The density of InGaZnO4 (R3m) should come to 6.00 g/cm³, give or take 0.01 g/cm³. We vary the biaxial strain in the (0001) plane and compute the density with PBE in the unnamed plane-wave code. The search is limited to 0, +0.8, +1.6 and +2.4 %. Runs at other settings are not possible.

A first calculation at 0 % returns 6.14 g/cm³. Because stretching a crystal usually lowers its density, a result that is too high calls for a move toward +1.6 %. That run gives 6.04 g/cm³. The linear estimate is about +2.24 %. We use +2.4 %, the nearest setting, and obtain 5.99 g/cm³. The value is close enough. The search ends after three runs.